The band gap of crystals that contain selenium and how to select by it

We want to find, among 15 crystals that contain selenium, a crystal with a band gap of 0.4 eV, allowing 0.1 eV either way. The band gap is calculated one candidate after another with HSE06+D3(BJ) in VASP. Before these calculations, the structures were relaxed with PBE, a different method. We begin with the mean atomic mass, already known for each candidate and collected in the table.

```
candidate	structure	mean atomic mass (u)
Rb2Na2Se3S3	Cm	55
HgSe	zinc blende	140
NaBiP2Se6	P2_1	77
Hg5PbSe6	P3m1	140
Cd5PbSe6	P3m1	104
ZnHg3Se4	P-43m	123
AgBiP2Se6	P2_1	85
Zn4SeS3	R3m	55
Mg3ZnSe4	P-43m	57
MgHgGeSe4	I-4	88
ZnCdTeSe	R3m	96
Cs2Rb2Se3S3	Cm	77
Zn8Te5Se2S	Pm	84
BaHgPbSe3	P-6	130
SrSe	rock salt	83
```

Earlier results for crystals that contain selenium show that mean atomic mass and band gap mostly move in opposite directions, so that a higher mean atomic mass tends to go with a smaller value of band gap. We use this to guide the choice among the candidates.

The first candidate is Zn4SeS3, and its band gap comes out as 2.6 eV.

This is too high, so we turn to a crystal with a higher mean atomic mass: ZnHg3Se4, whose mean atomic mass is 123 u. It gives 0.3 eV.

This is the crystal we were looking for, and it took two runs to find it.